Finding a mean nearest-neighbour distance match among crystals that contain cadmium

Target: mean nearest-neighbour distance of 2.6827 Å, tolerance 0.0200 Å, among 9 crystals that contain cadmium. Mean nearest-neighbour distance is computed per candidate, using LDA in CP2K 2026.2. Available beforehand: mean atomic mass for every candidate.

```json
[
  {"candidate": "Al2GaCd3Bi3Te3 (Cm)", "mean atomic mass (u)": 123},
  {"candidate": "Mg3CdSe4 (P-43m)", "mean atomic mass (u)": 63},
  {"candidate": "Mg2ZnCdSeS3 (Cm)", "mean atomic mass (u)": 50},
  {"candidate": "Cd5TeS4 (I4/m)", "mean atomic mass (u)": 82},
  {"candidate": "GaCdBiTe (R3m)", "mean atomic mass (u)": 130},
  {"candidate": "CdSn3O4 (Amm2)", "mean atomic mass (u)": 67},
  {"candidate": "CdHg4Te4S (Cm)", "mean atomic mass (u)": 146},
  {"candidate": "Cd2SeS (P3m1)", "mean atomic mass (u)": 84},
  {"candidate": "ZnCdSn2O4 (Imm2)", "mean atomic mass (u)": 60}
]
```

For crystals that contain cadmium, a higher mean atomic mass has mostly gone with a larger mean nearest-neighbour distance in earlier results. That trend steers the selection.

The first crystal calculated is Cd5TeS4, with a mean nearest-neighbour distance of 2.6303 Å. This lies below the target. A crystal with a higher mean atomic mass is tried next: Cd2SeS, at 84 u. The result is 2.5399 Å. Cd2SeS goes the wrong way. Mean atomic mass alone does not decide the outcome. Result too low. Next candidate Al2GaCd3Bi3Te3, mean atomic mass 123 u, higher than before. Result 2.6977 Å. Match found after three runs: this is the crystal that was sought.